Using UPET 0.3.1 with PET-OMat-S, I determine which of 10 crystals that contain titanium has an elastic constant C11 of 322.20 GPa, to within 5.00 GPa, by calculating one candidate after another. For each candidate the formation energy is available from earlier calculations and is listed here.

| candidate | structure | formation energy (eV/atom) |
|---|---|---|
| Ti6SeS5 | P-6m2 | -1.3861 |
| TiNi4As2 | P4_2/mnm | -0.4121 |
| TiMn6Al3As3 | P-6m2 | -0.3055 |
| TiTaIr2 | P4/mmm | -0.7346 |
| Ti3Co4Pt | R-3m | -0.4567 |
| TiTaCo2 | P4/mmm | -0.2803 |
| TiGaAu | half-Heusler | -0.4105 |
| TiPt3 | Cu3Au type | -0.8625 |
| TiNbAlMo | F-43m | -0.2235 |
| Ti6AlNi | Pm-3 | -0.2057 |

Earlier results for crystals that contain titanium show that those with a higher formation energy mostly have a lower elastic constant C11. I use this to guide the choice of the next candidate.

Run 1: TiNi4As2, with an elastic constant C11 of 204.79 GPa. Too low. The next candidate has a lower formation energy: TiPt3 (-0.8625 eV/atom). The result is 323.64 GPa. This crystal is the one I was looking for, so the search ends here.